Calculations with MACE-MPA-0 in MACE determine the biaxial strain in the (001) plane that brings the volume per atom of Ti5CN4 (C2/m) to 9.286 Å³ within 0.030 Å³. Only the settings -3, -2, -1 and 0 % are available for runs.

At 0 % the value is 9.621 Å³. The value so far is too high. Since stretching a crystal usually gives it more volume, the next setting is -2 %, which gives 9.341 Å³. Right direction, not far enough. Next -3 %: 9.205 Å³. The available settings cannot reach 9.286 Å³ within tolerance. It falls between the results for the neighbours -3 % and -2 %, of which -2 % is nearer at 9.341 Å³. Linear interpolation suggests a setting of about -2.4 %.